## On the dependence of the static permittivity of CaClF (P4/nmm) on biaxial strain in the (100) plane

At which biaxial strain in the (100) plane does the static permittivity of CaClF (P4/nmm) reach 12.7, within 0.1? Calculations with PBE in Quantum ESPRESSO are used to answer this. Calculations are available at 0, +1.2, +2.4 and +3.6 % and at no other settings.

The first run, at +2.4 %, gives 13.6.
The value exceeds the target, but one run alone does not reveal which way the setting should change. A second run at +3.6 % gives 14.5.
Drawing a straight line through the two latest points, one expects the target at roughly +1.2 %. At +1.2 %, the nearest setting available, the calculation gives 12.9.
Since the value moved towards the target without getting there, 0 %, further in the same direction, is tried next and gives 12.3.
The neighbouring settings 0 % and +1.2 % bracket the target of 12.7, yet neither result lies within the tolerance. The closer of the two is +1.2 %, with 12.9. A straight line between the two results reaches the target at about +0.8 %.